This entry records a search among 12 crystals that contain copper for an elastic constant C12 of 83 GPa, within 6 GPa. I run PET-OMAD-S in UPET for one candidate at a time. From earlier calculations I already have the formation energy for every candidate, listed below.

| candidate | formation energy (eV/atom) |
|---|---|
| Hf3Ga2Cu4 (P-62m) | -0.3448 |
| TaCuRu2 (Heusler) | -0.0893 |
| CuAuSnBi (P3m1) | -0.0574 |
| Mg2CuAsP (P3m1) | -0.3619 |
| CuIr (WC type) | 0.0996 |
| Ti2CuRu (P4/mmm) | -0.3694 |
| ZnAl4Cu (I422) | -0.0594 |
| Ca2CdCuS4 (P4/mmm) | -1.1401 |
| Cu2AgIr (P3m1) | 0.1730 |
| ZrCuAgHgS4 (I-4) | -0.6187 |
| NbCu3S4 (I-42m) | -0.5545 |
| TiCu (CsCl type) | -0.0440 |

In earlier results for crystals that contain copper, the formation energy and the elastic constant C12 mostly rise together, with a higher formation energy usually meaning a higher elastic constant C12. This guides my choice.

Starting with Ti2CuRu, I obtain an elastic constant C12 of 112 GPa. The result is too high. Next is NbCu3S4, whose formation energy is lower at -0.5545 eV/atom, and it gives 86 GPa. That matches the target of 83 GPa, so the search ends here after two runs.